## Pd (fcc): the share of Pd replaced by Au required for a given mean nearest-neighbour distance

The question was at which share of Pd replaced by Au the mean nearest-neighbour distance of Pd (fcc) reaches 2.940 Å, within 0.008 Å. It was answered by calculations with PBE in VASP. Calculations are restricted to the settings 0, 25, 50, 75 and 100 %, and no others can be run.

First, a run at 0 % was made, giving 2.786 Å. Since the first run already used an extreme setting and its value came out too low, the search could only continue in one direction. The next run was made at 25 %, which gave 2.824 Å. The step brought the value closer, but not close enough, so 75 % was tried next, further in the same direction. It gave 2.899 Å. The last step went the right way but not far enough, so 100 %, further on, was run next. It gave 2.940 Å. The tolerance is met by this value, so the search was concluded.